Suppose we need the minimum optical phonon frequency of BN (zinc blende) to be 1014.7 cm⁻¹, within 4.0 cm⁻¹. Calculations with PBEsol in VASP tell us which biaxial strain in the (111) plane achieves this. Calculations are available only at the following settings: -2, -1, +1 and +2 %.

The first run, at −2 %, gives 1056.0 cm⁻¹. Starting at the limit of the range, the first run gave too high a value. The remaining settings all lie on one side of it. Of these, −1 % comes next. Its run gives 1051.2 cm⁻¹.

The last step went the right way but not far enough, so we go on to +1 %, which gives 1013.8 cm⁻¹. Since this agrees with 1014.7 cm⁻¹ within the tolerance, the search is complete after three runs. For reference, an interpolation between the runs gives about +0.95 % for exactly 1014.7 cm⁻¹.